Biaxial strain in the (001) plane required for a target minimum optical phonon frequency in Hf2Au (I4/mmm)

Task: find the biaxial strain in the (001) plane at which the minimum optical phonon frequency of Hf2Au (I4/mmm) reaches 79 cm⁻¹, within 1 cm⁻¹. Calculations with PBE in GPAW answer this. The available settings are limited to 0, +1.5, +3 and +4.5 %. No other values can be run.

The search begins at +4.5 %, with a result of 73 cm⁻¹.

The opening run at the end of the available range fell short of the target. With one side excluded, +1.5 % is tried next. It gives 79 cm⁻¹.

This is close enough to 79 cm⁻¹. The search is complete.